Among 12 crystals of space group P-4m2, one with a maximum zone-centre phonon frequency without LO shift of 349.6 cm⁻¹, within 20.0 cm⁻¹, is sought. Candidates are calculated one at a time with MACE-MPA-0 in MACE 0.3.16.

The known mean atomic masses of the candidates are listed below.

<table>
<tr><th>candidate</th><th>mean atomic mass (u)</th></tr>
<tr><td>HfNbSi2O8</td><td>38</td></tr>
<tr><td>LiMg2Sc3In2</td><td>53</td></tr>
<tr><td>TaSi3Ge4</td><td>69</td></tr>
<tr><td>ScNbO4</td><td>34</td></tr>
<tr><td>Ni3Ag3Sn2</td><td>92</td></tr>
<tr><td>Ga3CuP2S2</td><td>50</td></tr>
<tr><td>YNbO4</td><td>41</td></tr>
<tr><td>ZrSnS4</td><td>56</td></tr>
<tr><td>LaNbO4</td><td>49</td></tr>
<tr><td>HfSiO4</td><td>45</td></tr>
<tr><td>Al3CuP2Se2</td><td>46</td></tr>
<tr><td>CsTiCuN2</td><td>54</td></tr>
</table>

Within crystals of space group P-4m2, mean atomic mass and maximum zone-centre phonon frequency without LO shift mostly move in opposite directions in earlier results, with a higher mean atomic mass giving a lower maximum zone-centre phonon frequency without LO shift. This guides which candidate comes next. The first candidate is Al3CuP2Se2, and its maximum zone-centre phonon frequency without LO shift comes out as 423.6 cm⁻¹. That is too high, so a crystal with a higher mean atomic mass comes next: LiMg2Sc3In2, with 53 u. It gives 286.7 cm⁻¹. A linear estimate puts the target near a mean atomic mass of 50 u, so Ga3CuP2S2, the nearest remaining at 50 u, comes next. The result is 346.2 cm⁻¹. Its result matches the target of 349.6 cm⁻¹ within the tolerance, and the search stops after three runs.